The aim is to find the pressure at which NbCl3O (P4_2/mnm) has a minimum direct gap of 2.35 eV to within 0.01 eV, using rev-vdW-DF2 in VASP. The settings open to us are limited to 0, 1.5, 3 and 4.5 GPa.

We started at 0 GPa, which gives 2.46 eV. Starting from an extreme setting gave a value above the target. That leaves only the settings on one side, and 1.5 GPa comes next, at 2.42 eV. Drawing a straight line through the last two results suggests about 4.1 GPa. The nearest setting we can use is 4.5 GPa, giving 2.35 eV. That falls within the tolerance, which ends the search after three runs.

All runs are collected in the following table, in the order in which they were performed.

```json
[
  {"pressure (GPa)": 0, "minimum direct gap (eV)": 2.46},
  {"pressure (GPa)": 1.5, "minimum direct gap (eV)": 2.42},
  {"pressure (GPa)": 4.5, "minimum direct gap (eV)": 2.35}
]
```